At which biaxial strain in the (0001) plane does the band gap of Ga3InSe3S (P3m1) reach 0.555 eV, within 0.020 eV? We answer this with PBE+D3(BJ) calculations in GPAW. Only the settings 0, +0.75, +1.5 and +2.25 % are available for runs.

The search begins at +1.5 %, which gives 0.417 eV. The value is too low. With only one run we cannot yet tell which direction raises it, so a second run follows at 0 %: 0.696 eV.

Draw a straight line through the last two results: it hits the target near +0.76 %. The nearest setting we can use is +0.75 %, and it gives 0.552 eV. The result is within the tolerance, so no more runs are needed. The search took three runs.